At which biaxial strain in the (110) plane does Ba2TiTaO6 (P4/mmm) reach a volume per atom of 13.271 Å³, within 0.020 Å³? We determine this by MACE-MPA-0 calculations with MACE. Keep in mind that calculations are possible at -3, -2, -1 and 0 % and at no other settings.

We start at -1 % and obtain 13.579 Å³. Known from physics: stretching a crystal usually gives it more volume. With the current value too high, the search moves to -3 % and obtains 13.270 Å³. Since this value is within the tolerance, we stop here, after two runs.